Which of 11 sheets that contain sulfur has an electron affinity of 5.875 eV, within 0.100 eV? The electron affinity is calculated for one candidate at a time with r2SCAN+rVV10 in VASP 6.6.1. The crystal structures were relaxed beforehand with PBE+D3(BJ). From earlier calculations, the candidates have the following band gaps.

| candidate | form | band gap (eV) |
|---|---|---|
| Sb4Te3S3 | 2 layers | 0.42 |
| ZrSeS | 4 layers | 0.37 |
| GeS2 | 4 layers | 1.51 |
| ZrSnSe2S2 | 2 layers | 0.00 |
| Ga2InSe2S | single layer | 2.33 |
| Pt2Se3S | single layer | 0.36 |
| Hf2SeS3 | single layer | 1.16 |
| Sb2S2IBr | single layer | 2.08 |
| ZrSnS4 | 4 layers | 0.31 |
| HfSeS | 3 layers | 0.89 |
| TiSn2S6 | single layer | 0.88 |

Earlier results for sheets that contain sulfur show that those with a larger band gap mostly have a smaller electron affinity, which guides the choice of candidates.

1. The first calculation, of Ga2InSe2S, yields 3.863 eV.
2. Since the value is too low, TiSn2S6 follows, with its smaller band gap of 0.88 eV. The result is 5.830 eV.

The search ends here, as this crystal fulfils the requirement.